The task is to find, among 12 crystals with the Heusler structure, one with an elastic constant C44 of 17 GPa, to within 3 GPa. Each candidate is calculated separately with PET-OMat-S in UPET 0.3.1. The following table collects the mean nearest-neighbour distance of the candidates from earlier calculations.

```
candidate  mean nearest-neighbour distance (Å)
MgCdAg2                                   2.91
Al2CuAg                                   2.69
Li2InCu                                   2.73
Ta2VOs                                    2.74
CuAgAu2                                   2.78
Ni2PdSn                                   2.64
CoAg2Pb                                   2.92
AlRu2Mo                                   2.65
ZnNi2Pb                                   2.68
Ti2AlRu                                   2.72
Ti2CrPt                                   2.68
TiCu2Ag                                   2.65
```

To choose among the candidates, we use what earlier results for crystals with the Heusler structure show: a larger mean nearest-neighbour distance mostly comes with a lower elastic constant C44.

The search starts with ZnNi2Pb, which gives 21 GPa.

The value is too high. A larger mean nearest-neighbour distance should help, so Al2CuAg (2.69 Å) is next. Its result is 18 GPa.

This crystal is the one that was looked for, so the search ends here.